**Finding a target bulk modulus among crystals of space group Pm**

Which of these 11 crystals of space group Pm has a bulk modulus of 85.2 GPa, within 5.0 GPa? To find out, we calculate the bulk modulus candidate by candidate, with PET-OMat-S in UPET 0.3.1. For reference, we list the mean nearest-neighbour distance of each candidate. These values come from earlier calculations.

```
candidate	mean nearest-neighbour distance (Å)
CdHg5Se6	2.71
NiCu5Sn2	2.60
Ba2Mg3ZrHfCo2	2.82
AlIn5P6	2.51
Ti3MoSi3Ge	2.50
CdHg5S6	2.59
NiPd2IrSi4	2.39
ZrHf2BCN	2.32
Be2Ge2As3P	2.29
CoNi6PtSi8	2.30
PdPtSiGe	2.48
```

Earlier results for crystals of space group Pm show that those with a larger mean nearest-neighbour distance mostly have a lower bulk modulus. We use this to guide the choice of candidates.

For NiPd2IrSi4, the first crystal we calculate, the bulk modulus is 162.9 GPa.

That lies above the target, so we look for a larger mean nearest-neighbour distance. The choice is NiCu5Sn2, whose mean nearest-neighbour distance is 2.60 Å, and the result is 116.0 GPa.

A linear estimate gives a mean nearest-neighbour distance of about 2.74 Å. Among the remaining candidates, CdHg5Se6 comes closest at 2.71 Å. It gives 40.9 GPa.

So the search ends without a match. Taking the results so far together with the rule that guided the search, the crystal we want should have a mean nearest-neighbour distance between 2.60 Å and 2.71 Å, yet none of the candidates we have not tried falls in that range. The closest we came was NiCu5Sn2, at 116.0 GPa.